Finding a chosen formation energy in one of the crystals of three elements

Which of 11 crystals of three elements has a formation energy of −1.579 eV/atom, within 0.100 eV/atom? The formation energy is calculated for one candidate at a time, with SevenNet-l3i5 in SevenNet.

Candidates and their known mean atomic mass:

| candidate | mean atomic mass (u) |
|---|---|
| MgZn5O6 (P3m1) | 37.27 |
| K5Br4Cl (I4/mmm) | 55.06 |
| Zr2NbO6 (Immm) | 41.26 |
| Ti3GeO8 (Immm) | 28.69 |
| ZrCo2Si6 (Immm) | 41.96 |
| Fe2TeSe (P-6m2) | 79.57 |
| Ta2Nb3C5 (P-6m2) | 70.07 |
| Sc3TiO6 (P-62m) | 27.87 |
| In2TeS (Fmmm) | 97.32 |
| CrMoN2 (Cc) | 43.99 |
| TaNbN2 (P321) | 75.47 |

Known trend for crystals of three elements: mean atomic mass and formation energy mostly rise together. The choice of candidates follows this. First: Ta2Nb3C5. Result: −0.157 eV/atom. That is too high. Next comes a crystal with a lower mean atomic mass: ZrCo2Si6, at 41.96 u. It gives −0.467 eV/atom. Too high. So the next pick has a lower mean atomic mass. Sc3TiO6, with 27.87 u, gives −3.226 eV/atom. By a straight line through the last two points, the target lies at a mean atomic mass of about 36.28 u. The next pick is MgZn5O6 (37.27 u), which gives −1.640 eV/atom. This is the crystal that was looked for. The search ends here.